We seek the pressure that brings the volume per atom of AlInO3 (cubic perovskite) to 10.088 Å³, within 0.020 Å³, using SevenNet-0 calculations in SevenNet 0.13.0. The admissible settings are 0, 2, 4, 6 and 8 GPa, and no others.

First result, at 2 GPa, is 10.145 Å³. The value is too high. Given that pressure lowers the volume per atom, the appropriate next setting is 4 GPa. The run with 4 GPa gives 10.046 Å³. The available settings do not reach 10.088 Å³ within the tolerance. The bracketing neighbours are 2 GPa and 4 GPa, and the closer of the two is 4 GPa, with 10.046 Å³. Joining the two results by a straight line, the target corresponds to about 3.2 GPa.